Calculations with r2SCAN in GPAW 26.7.0 are used to find which of 12 crystals that contain zirconium has a volume per atom of 18.93 Å³, within 0.20 Å³. They are made for one candidate at a time. What we know in advance is the mean atomic mass of each candidate, shown in the table below.

| candidate | structure | mean atomic mass (u) |
|---|---|---|
| NaLaZrHfO6 | I-4 | 52.8 |
| BaSrZrSnO6 | F-43m | 53.1 |
| ZrHf | WC type | 134.9 |
| ZrTiSi4 | Pmmn | 41.9 |
| ZrHfTi2Si2Ge2 | Pm | 70.9 |
| Zr4Ag4Si5Ge3 | I-42m | 72.2 |
| ZrHfCo4Ge4 | Cmmm | 79.6 |
| ZrOs2 | P6_3/mmc | 157.2 |
| ZrTaGe2 | P4/mmm | 104.4 |
| BaZr2PbO6 | Amm2 | 62.3 |
| Ca2ZrSnO6 | Fm-3m | 38.6 |
| ZrHfTi2Si4Ge4 | C2 | 64.0 |

Within crystals that contain zirconium, earlier results show a higher mean atomic mass mostly paired with a larger volume per atom, and this is what guides the choice here.

We begin with Zr4Ag4Si5Ge3 and obtain 17.43 Å³. Too low. Following the rule of thumb, we choose ZrTaGe2, whose mean atomic mass of 104.4 u is higher, and find 19.01 Å³. The result meets the target of 18.93 Å³ within the tolerance, and this crystal is the one sought.